# Finding the strain along [0001] under uniaxial stress at which InAlN2 (P3m1) reaches a target volume per atom

We want the strain along [0001] under uniaxial stress at which InAlN2 (P3m1) has a volume per atom of 13.401 Å³. A tolerance of 0.010 Å³ is allowed. The runs use PBE in VASP. Only 0, +1, +2 and +3 % can be used as settings.

Starting at +1 % gives 13.325 Å³.
The current result is too low. We know that stretching a crystal usually gives it more volume. So we move to +3 %. The result there is 13.477 Å³.
Draw a straight line through the last two points. It hits the target near +2.0 %. The next run is at +2 % and gives 13.398 Å³.
That is close enough to 13.401 Å³. We stop here.